The runs below search for the biaxial strain in the (0001) plane that gives MnSbO3 (R3m) a mean nearest-neighbour distance of 1.9628 Å, allowing 0.0010 Å either way. They were done with PBEsol in VASP. The settings covered by the runs are -3, -2, -1 and 0 %. No other settings can be checked with this data.

The search starts at 0 %, where the result is 1.9694 Å. The value so far is too high. Since stretching a crystal usually moves its atoms apart, the next run uses −1 %, which gives 1.9623 Å. This is within the tolerance, and the search ends after two runs. Interpolated between the runs, the point where the value is exactly 1.9628 Å lies at about −0.93 %.